Our goal is a density of states near the Fermi level of 0.189 states/eV per atom for CdSnP2 (R3m), within 0.005 states/eV per atom, and the setting we can change is the share of P replaced by Te. We find it by running PBEsol calculations in CP2K 2026.2. Only the following settings are open to us for calculations: 0, 7.14, 12.5 and 25 %. Any answer must come from one of these.

The search starts at 25 %, where the result is 0.266 states/eV per atom.

A value that is too high at an extreme setting narrows the search a good deal: only the settings on one side are left. Following this, we move on to 7.14 %. The calculation gives 0.179 states/eV per atom.

The target lies between the results at 7.14 % and 25 %, so the next run is at 12.5 %, which lies between them. It gives 0.192 states/eV per atom.

Because this is within the tolerance, the search is finished after three runs.